Here 14 crystals of space group R-3m are searched for a density of 9.225 g/cm³, within 0.400 g/cm³, with one candidate at a time calculated by PBEsol in VASP 6.6.1.

The table below lists the mean atomic mass, already known, for each candidate.

```json
[
  {"candidate": "Hf3Nb2N5", "mean atomic mass (u)": 79.13},
  {"candidate": "AlCd", "mean atomic mass (u)": 69.70},
  {"candidate": "Ca2AsCl", "mean atomic mass (u)": 47.63},
  {"candidate": "CrAuO2", "mean atomic mass (u)": 70.24},
  {"candidate": "K2Na3F5", "mean atomic mass (u)": 24.22},
  {"candidate": "Sc2AsO", "mean atomic mass (u)": 45.21},
  {"candidate": "Ti2TaB6", "mean atomic mass (u)": 37.95},
  {"candidate": "ScCuSe2", "mean atomic mass (u)": 66.61},
  {"candidate": "MnAl2CoPt4", "mean atomic mass (u)": 118.52},
  {"candidate": "CuPt", "mean atomic mass (u)": 129.31},
  {"candidate": "AlGaPt", "mean atomic mass (u)": 97.26},
  {"candidate": "GaCo3SnS2", "mean atomic mass (u)": 61.34},
  {"candidate": "GaInTe2", "mean atomic mass (u)": 109.94},
  {"candidate": "Mn2Fe3Co3", "mean atomic mass (u)": 56.78}
]
```

For crystals of space group R-3m, earlier results indicate that the density is mostly higher where the mean atomic mass is higher. The search uses this as a guide.

Calculated first, Ti2TaB6 gives 7.319 g/cm³.

That is too low, so a crystal with a higher mean atomic mass comes next: Mn2Fe3Co3, whose mean atomic mass is 56.78 u. It gives 8.600 g/cm³.

Taking a straight line through the last two results, a mean atomic mass of about 65.97 u should meet the target. This makes ScCuSe2, at 66.61 u, the next choice, and it gives 4.543 g/cm³.

Contrary to the rule of thumb, ScCuSe2 moved the result away from the target. The mean atomic mass therefore does not decide everything, and the search continues. Since the result is too low, the next candidate has a higher mean atomic mass. This is AlGaPt, at 97.26 u, and it gives 9.411 g/cm³.

Since this is within the tolerance of the target value, this crystal is the one that was looked for, found after four runs.